# The strain along [010] under uniaxial stress at which HfTiO4 (Pc) reaches a given density

For HfTiO4 (Pc), which strain along [010] under uniaxial stress gives a density of 7.169 g/cm³, within 0.004 g/cm³? Each run is a PBE calculation in SIESTA. The set of possible settings is fixed. It consists of 0, +1.2, +2.4 and +3.6 %.

First run: 0 %, giving 7.254 g/cm³. Because stretching a crystal usually lowers its density and the current value is too high, the next setting to try is +2.4 %. This yields 7.195 g/cm³.

A straight line through the last two runs reaches the target at about +3.5 %. The nearest available setting is +3.6 %. It gives 7.166 g/cm³. The target was 7.169 g/cm³. This result is within the tolerance, so the search ends.